### Candidates from crystals that contain zinc with a required mean nearest-neighbour distance

The question here is which of 12 crystals that contain zinc has a mean nearest-neighbour distance of 2.542 Å, within 0.020 Å. The mean nearest-neighbour distance is calculated one candidate at a time with rev-vdW-DF2 in VASP 6.6.1. To guide the choice, the table below gives the known mean atomic mass of every candidate.

```
candidate   structure  mean atomic mass (u)
ZnCdPb2O4        P4mm                 82.02
ZnSnO2           Pmm2                 54.02
ZnAl2GeO6       P-6m2                 28.80
ZnCdSe2         P-3m1                 83.93
ZnGe2Sn3O6       P4mm                 55.23
ZnPb2O3        P4/nmm                 87.96
ZnCdGeO3         P4mm                 49.74
ZnCl2            R-3m                 45.43
Zn7GeO8            Cm                 41.14
ZnSnS2           Imma                 62.05
ZnGeSn2O4          Cm                 54.93
ZnSn4S5        I4/mmm                 70.05
```

Since earlier results for crystals that contain zinc show that a higher mean atomic mass mostly goes with a larger mean nearest-neighbour distance, the mean atomic mass serves as a guide in this search.

1. Starting with ZnSnS2, we obtain a mean nearest-neighbour distance of 2.496 Å.
2. Since the value is too low, the next candidate is ZnSn4S5, with a higher mean atomic mass of 70.05 u. Its result is 2.546 Å.

This crystal is the one sought, and the search ends with two runs in total.